Which biaxial strain in the (100) plane gives TiCo2Ni (P4/mmm) a net spin moment per atom of 0.37 μB, within 0.01 μB? To find out, we calculate the net spin moment per atom with LDA in GPAW at several settings. We did not relax the structures with the same method: that step had already been done with PBEsol. The choice is restricted to -1.6, -0.8, 0, +0.8 and +1.6 %, since these are the only settings at which a run can be made.

The first run, at -1.6 %, gives 0.27 μB. Starting at an end of the range gave a value that was too low. That leaves a single direction to search in, and the next choice is -0.8 %. It yields 0.30 μB. By a straight-line estimate from the two latest runs, we need about +1.07 %. The closest setting is +0.8 %, which gives 0.35 μB. A linear estimate from the last two runs puts the target near +1.44 %. The nearest setting we can use is +1.6 %, and it gives 0.37 μB. The search is finished, since this value is close enough to 0.37 μB. It took four runs.